Search for the strain along [1-100] under uniaxial stress that yields a specified density in Sc2TaBiN4 (P-6m2)

The strain along [1-100] under uniaxial stress at which the density of Sc2TaBiN4 (P-6m2) reaches 9.40 g/cm³, within 0.01 g/cm³, is determined from calculations with PET-OMAD-S in UPET 0.3.1. Only the settings -3, -1.5, 0, +1.5 and +3 % could be sampled in the runs.

The search is started at 0 %, which yields 9.27 g/cm³. Because stretching a crystal usually lowers its density, and the current value is too low, the search was moved to -3 %. There, 9.41 g/cm³ was obtained. This result meets the target within the tolerance. The search was accordingly concluded, two runs having been made in all. Interpolating between the results, a value of exactly 9.40 g/cm³ corresponds to a setting of approximately -2.79 %.